The task in this entry is to find the pressure at which the volume per atom of TiC (rock salt) comes to 9.75 Å³, with a tolerance of 0.02 Å³. I use PBEsol in GPAW 26.7.0. I can only run calculations at the following settings: 0, 2.5, 5 and 10 GPa.

I start at 0 GPa and obtain 9.92 Å³. The value so far is too high. Since pressure lowers the volume per atom, I move to 2.5 GPa, which gives 9.83 Å³.

The linear estimate through the last two points is 4.7 GPa. Taking the nearest available setting, 5 GPa, I obtain 9.74 Å³. This result lies close enough to 9.75 Å³, and the search ends after three runs.